The aim was to find which of 13 crystals of four elements has a Young's modulus of 167.0 GPa, within 10.0 GPa. Candidates were calculated one after another using PET-MAD-S 1.6 in UPET 0.3.1. Previous calculations give the volume per atom of all candidates. They are summarised in the table that follows.

```
candidate    structure  volume per atom (Å³)
AlIn2As2P           Cm                  25.5
GaTlAsP           Pmm2                  25.1
ZrTi2NbN4         Cmmm                  10.6
Sc3AlGa3N7          Cm                  10.1
HgSnTeSe        P4/mmm                  27.9
In5Sb2As2P         R3m                  30.3
AlB2Sb3P6         P31m                  20.3
Zr3HfC2N2         Cmmm                  12.5
Ti3Al2RuN2        P3m1                  13.0
GaB2SbAs2         P3m1                  18.1
Ca2ZrHfTe6      P2_1/c                  31.1
AlIn2B5N8         P3m1                   8.6
Ba2SrPt3Sb3        R32                  29.0
```

For crystals of four elements, earlier results indicate that the Young's modulus is mostly lower where the volume per atom is larger. The choice of candidates follows this trend. Sc3AlGa3N7 was calculated first and gave a Young's modulus of 332.3 GPa. To lower the result, the next candidate needed a larger volume per atom. AlB2Sb3P6, with 20.3 Å³, gave 74.3 GPa. The last two results define a straight line that reaches the target at a volume per atom of about 16.6 Å³. The nearest remaining candidate, GaB2SbAs2 with 18.1 Å³, gave 166.7 GPa. It is therefore the crystal that was looked for. The search required three runs.